Which biaxial strain in the (001) plane brings the minimum direct gap of MgZn2Te3 (Imm2) to 1.357 eV, within 0.010 eV? Calculations with PBE, done in CP2K, settle this. These calculations start from structures relaxed with another method, r2SCAN. The choice of setting is limited to 0, +1, +2 and +3 %.

Start at 0 %. The run gives 1.504 eV.

The first run used a setting at one end of the range. Its value was too high. Only settings on one side remain. The next run uses +2 %. It gives 1.351 eV.

This lies within the tolerance. The search is complete after two runs.

An interpolation between runs gives about +1.92 % for exactly 1.357 eV.